Using the unnamed code at the r2SCAN level, we search for the strain along [100] under uniaxial stress at which the minimum direct gap of ZrS2 (Pca2_1) equals 1.40 eV within 0.01 eV. The set of settings at which runs were possible comprises -1.5, -0.75, 0, +0.75 and +1.5 % and no others.

At 0 %, the first result is 1.46 eV. The first value is above the target, and a single point cannot show the trend. A run at +1.5 % therefore follows, giving 1.49 eV.

The last step went in the wrong direction, so the next run is made on the other side, at -1.5 %. It gives 1.40 eV. This falls within the tolerance, and the search is accordingly concluded.